Using PBEsol in VASP, I looked for the share of Se replaced by S that brings the band gap of CsK3Se6 (Cm) to 1.18 eV, to within 0.03 eV. I should say that runs are possible at 0, 16.7, 66.7, 83.3 and 100 % and at nothing in between.

I started at 66.7 %, which gave 1.08 eV.

This is below the target, but a single run doesn't show which way to move. A second run at 16.7 % gave 0.79 eV.

A straight line through the last two runs reaches the target at about 84 %. The nearest setting available is 83.3 %, which gave 1.19 eV.

With 1.19 eV at 83.3 %, the target is met. In all, this took three runs.